## Searching crystals that contain tellurium for a wanted density

The goal is to find, among 15 crystals that contain tellurium, one with a density of 8.638 g/cm³ to within 0.200 g/cm³. We compute the density candidate by candidate, using PBE+D3(BJ) in VASP.

Each candidate comes with a known mean atomic mass:

```
candidate      structure  mean atomic mass (u)
AlAsTe2Se2         P-6m2                  85.8
Nb2W2Te3S5            Pm                  91.4
WTeSe                R3m                 130.1
W2TeS3             P-3m1                  98.6
PtSnTeSeS2            Pm                  97.4
HgSnTeSe            Pmm2                 131.5
BiTe                R-3m                 168.3
LaScTe3             P3m1                 113.3
ScSbTeSe2            R3m                  90.5
Mo2TeSeS2            R3m                  77.1
HfSnTe2S2           P3m1                 102.8
Os2TeSe3            P3m1                 124.2
ZrHfTeO3            Pmm2                  74.2
Mo4Te3S5              Pm                  77.2
Bi2Sb2Te2SeS3         Cm                 109.2
```

Here is what guides the choice: among crystals that contain tellurium, a higher mean atomic mass mostly goes with a higher density, going by earlier results.

1. The search opens with ZrHfTeO3, with a density of 6.992 g/cm³.
2. This undershoots. The search turns to HfSnTe2S2, whose mean atomic mass is higher at 102.8 u. The result is 6.481 g/cm³.
3. So HfSnTe2S2 is a step the wrong way, which tells us there's more to this than the mean atomic mass. To raise the result, a crystal with a higher mean atomic mass is selected: HgSnTeSe (131.5 u). Its calculation yields 7.899 g/cm³.
4. The result lies below the target. The next candidate therefore has a higher mean atomic mass, namely BiTe at 168.3 u, and gives 8.732 g/cm³.

Here we have it: this crystal is the one we wanted.